Among 9 crystals of three elements, one with a Young's modulus of 93.8 GPa is wanted. Results within 10.0 GPa count as a match. The Young's modulus comes from PET-MAD-S 1.6 calculations in UPET, done for one candidate after another.

We begin with known values. The following table gives the mean nearest-neighbour distance of each candidate from earlier calculations.

| candidate | structure | mean nearest-neighbour distance (Å) |
|---|---|---|
| TaNb5N6 | Cm | 2.2194 |
| SnSiO4 | Cmmm | 1.8346 |
| ZrWS2 | Pmm2 | 2.5158 |
| Nb5CN4 | R-3m | 2.1976 |
| Y2Al5N7 | R-3m | 2.1247 |
| SiGe4Sn3 | P-43m | 2.5225 |
| TaNbC2 | Imma | 2.2289 |
| Pt5PbSb | P4/mmm | 2.8042 |
| La3Au4Sn4 | Immm | 2.9270 |

Among crystals of three elements, a larger mean nearest-neighbour distance mostly goes with a lower Young's modulus. This is known from earlier results. It helps us choose the next candidate.

I started with ZrWS2. The calculation gives 184.0 GPa. Since the value is too high, the search moves to a larger mean nearest-neighbour distance. The next candidate is Pt5PbSb, with 2.8042 Å. It gives 89.4 GPa. The result lies within the tolerance. This crystal is the answer, found after two runs.